The task is to find, among 11 crystals that contain germanium, one with a band gap of 1.46 eV, within 0.10 eV. Candidates are calculated one by one with r2SCAN+D3(BJ) in the unnamed code. Each candidate's mean atomic mass is already available. The table shows it:

```
candidate     structure  mean atomic mass (u)
BeCu2GeTeSe3         P1                    72
Si3Ge3N8            P-6                    30
Ge3N4             I-43d                    39
ZrTiGe2O8          C222                    34
GeSnSeS3             P1                    61
ZnGeSe3             R-3                    75
GaGeTe3           P-31m                   105
GeO2             rutile                    35
GeSnS4           I4_1/a                    53
Zn2GeSnN4            Pc                    47
La2MgGeO6           R-3                    47
```

The choice is guided by earlier results. For crystals that contain germanium, a higher mean atomic mass mostly means a smaller band gap.

For the first candidate, La2MgGeO6, the band gap is 4.89 eV. This is too high. The next candidate should have a higher mean atomic mass. ZnGeSe3, at 75 u, gives 0.24 eV. Drawing a straight line through the last two points gives a mean atomic mass near 68 u. BeCu2GeTeSe3, at 72 u, is the nearest remaining choice. It yields 0.41 eV. Too low. Next comes GeSnS4, whose mean atomic mass is lower at 53 u. Its result is 1.42 eV. The result matches the target within the tolerance. The search ends with this crystal after four runs.